Screening films that contain phosphorus for a given electron affinity

Calculations with PBEsol in VASP search 10 films that contain phosphorus for an electron affinity of 3.61 eV, within 0.04 eV. One candidate is calculated at a time. Earlier calculations give the band gap of each candidate. The table below lists them.

| candidate | crystal structure | film | band gap (eV) |
|---|---|---|---|
| Zn2GaPN4(100) | I-4 | 4.5 Å | 0.729 |
| Al2GaInP4(11-20) | R3m | 7.9 Å | 1.293 |
| Li3PS4(100) | I-42m | 13.9 Å | 2.111 |
| Ag3PS4(100) | Pmn2_1 | 7.5 Å | 2.096 |
| Al5AsP4(100) | I-4 | 8.7 Å | 0.528 |
| GaIn4As4P(11-20) | R3m | 8.4 Å | 1.000 |
| Ga3SbP2(11-20) | P3m1 | 4.0 Å | 1.540 |
| AlInP2(100) | Pmn2_1 | 6.0 Å | 1.106 |
| Al3P2N(11-20) | P3m1 | 3.6 Å | 1.801 |
| Al2AsP(010) | Pmc2_1 | 20.4 Å | 1.313 |

For films that contain phosphorus, earlier results link a larger band gap with a smaller electron affinity in most cases. The choice of the next candidate followed this rule. First, Al5AsP4(100) is tried. It gives an electron affinity of 4.73 eV. The result is too high. The next crystal, Ag3PS4(100), has a larger band gap of 2.096 eV. It yields 3.62 eV. This crystal is the one sought. The search needed two runs in total.